The question was at which pressure the lattice parameter a of MgH2O2 (P-3m1) would be 3.099 Å, with a tolerance of 0.003 Å. It was answered by runs with PBEsol+D3(BJ) in GPAW 26.7.0. Calculations could be carried out only at 0, 1.5, 3 and 6 GPa.

At 6 GPa, the starting point, the result was 3.069 Å. The value so far was too low. Since pressure usually shortens the lattice parameters, the next run used 3 GPa, which gave 3.097 Å. With this value inside the tolerance, the search was complete after two runs.